We determine the biaxial strain in the (0001) plane at which the minimum direct gap of SnO2 (P6_3mc) reaches 2.1 eV within 0.1 eV, using r2SCAN calculations in GPAW. All structures had previously been relaxed at the PBE+D3(BJ) level. Runs are available at 0, +1.5, +3 and +4.5 % and at no intermediate values.

At +4.5 %, the initial calculation yields 1.1 eV.
Here the first setting, taken from one end of the range, gave too low a result. Consequently, the search moves to +3 %, which gives 1.5 eV.
Further along, at +1.5 %, the result is 1.8 eV.
Linear estimation from the last two points suggests about 0.0 %, so 0 % is run next, yielding 2.2 eV.
This lies within the tolerance of the target, so the search ends after four runs.